Sought among 14 crystals of three elements: a density of 3.79 g/cm³, within 0.30 g/cm³. Candidates are calculated one at a time with optB88-vdW in SIESTA. Candidates and their known mean atomic mass:

| candidate | structure | mean atomic mass (u) |
|---|---|---|
| Y2Si2O7 | C2/m | 31.45 |
| GaAs3N4 | P3m1 | 43.81 |
| TaNb4As5 | C2/m | 92.72 |
| In4SbAs3 | P3m1 | 100.73 |
| MgCdTe2 | P3m1 | 97.98 |
| TiTaN2 | Imm2 | 64.21 |
| Na6ZnGe2 | C2/m | 38.73 |
| TiZnNi2 | Pmmm | 57.66 |
| HfRuB | P-62m | 96.79 |
| TiMoS4 | P-6m2 | 45.34 |
| SnSeS | P2/m | 76.58 |
| SnICl | Pnma | 93.69 |
| KNbO3 | Amm2 | 36.00 |
| K2MgF4 | I4/mmm | 25.50 |

Among crystals of three elements, those with a higher mean atomic mass have mostly had a higher density in earlier results, which guides the search.

The first candidate, K2MgF4, gives 2.84 g/cm³.

Since the result falls short, the next pick has a higher mean atomic mass: KNbO3 at 36.00 u, yielding 4.53 g/cm³.

The last two results, joined linearly, point to a mean atomic mass of about 31.40 u. Of those left, Y2Si2O7 is closest (31.45 u). Result 3.96 g/cm³.

Match found after three runs: this crystal meets 3.79 g/cm³ within tolerance.